# Search over biaxial strain in the (100) plane for a specified in-plane stress of Co4Ni (Immm)

This memo sets out a search for the biaxial strain in the (100) plane giving Co4Ni (Immm) an in-plane stress of 5.9 GPa within 0.7 GPa, using PET-OMat-S calculations in UPET. The settings that can be calculated are -2, -1, +1 and +2 %. Values in between cannot be run.

Starting at -1 %, the value obtained is -3.8 GPa.

The value so far is too low. Since more stretching needs more tensile stress, the next setting is +2 %, on the side this indicates. It gives 7.4 GPa.

With the target bracketed by -1 % and +2 %, the next run was made at +1 %: 3.8 GPa.

The target of 5.9 GPa falls between the results for the neighbouring settings +1 % and +2 %. Neither is within tolerance, so the search closes with no setting found. The best available is +2 % at 7.4 GPa, and a straight-line estimate puts the target near +1.6 %.